# GaP (zinc blende): setting the volume per atom by means of share of P replaced by As

At which share of P replaced by As does GaP (zinc blende) attain a volume per atom of 21.1 Å³, within a tolerance of 0.1 Å³? Calculations with PBEsol in VASP 6.6.1 are used to answer this. Runs can be carried out at 0, 25, 50, 75 and 100 % only.

Starting at 75 %, the value obtained is 22.0 Å³. This is too high. Since a single run does not show in which direction to move, a second run is made at 25 %, giving 20.7 Å³. Fitting a straight line to the two most recent runs gives an estimate of about 40 %. The nearest setting that can be used is 50 %, where the result is 21.3 Å³. For the neighbouring settings 25 % and 50 %, the calculated values enclose the target of 21.1 Å³. Neither is within the tolerance, so the search closes without a result. The closest value, 21.3 Å³, belongs to 50 %, and a linear estimate places the target near 42 %.

The following table records every run described above, in the order of execution.

| share replaced (%) | volume per atom (Å³) |
|---|---|
| 75 | 22.0 |
| 25 | 20.7 |
| 50 | 21.3 |